We ask at which pressure the volume per atom of TiNbMo4 (P2/m) reaches 16.02 Å³, within 0.02 Å³, and answer with PBE calculations in VASP 6.6.1. We restrict the search to 0, 1.5, 3 and 6 GPa, since these are the only settings at which a run is possible.

We begin at 0 GPa, which gives 16.13 Å³.

So far the result is too high. We know that pressure lowers the volume per atom. This points us to 3 GPa, and the run there gives 15.92 Å³.

A linear estimate from the last two runs points to about 1.6 GPa. We run at 1.5 GPa, the closest setting we have, and get 16.02 Å³.

With this value inside the tolerance, the search is complete after three runs.